# Searching crystals that contain gallium for a crystal with a target band gap

This search looks through 11 crystals that contain gallium for a band gap of 1.468 eV, within 0.090 eV. I ran optB88-vdW calculations in SIESTA for one candidate after another. I took the structures from an earlier relaxation at the PBEsol level. Below, each candidate is shown with its mean atomic mass, known in advance.

```
candidate           mean atomic mass (u)
AlGaO3 (R-3)                          29
GaInSbAs (P3m1)                       95
MnGa2Ir (P4/mmm)                      97
GaIn3O6 (Pm)                          51
Al3Ga2InAs6 (Cm)                      65
AlGaIn2O6 (R3)                        42
ScGaN2 (R-3m)                         36
AlGaIn2Sb2As2 (Pm)                    90
GaP (wurtzite)                        50
GaInSbP (R3m)                         84
GaInAgPt (F-43m)                     122
```

Earlier results for crystals that contain gallium link the two properties: a higher mean atomic mass mostly means a smaller band gap. I pick the candidate accordingly. I started with MnGa2Ir and obtained 0.000 eV. To bring the value up, I picked Al3Ga2InAs6, with a lower mean atomic mass (65 u), and got 0.867 eV. A straight line through the last two results puts the target at a mean atomic mass of about 43 u. Of the remaining candidates, AlGaIn2O6 comes nearest (42 u), and it gave 2.234 eV. From a straight line through the last two results, the target lies at a mean atomic mass of about 55 u. The run for GaIn3O6, the nearest remaining candidate at 51 u, gave 0.876 eV. Linear estimate: mean atomic mass of about 47 u. Nearest remaining candidate: GaP, 50 u. Result: 1.397 eV. That matches the target of 1.468 eV within the tolerance, so this is the crystal I was after.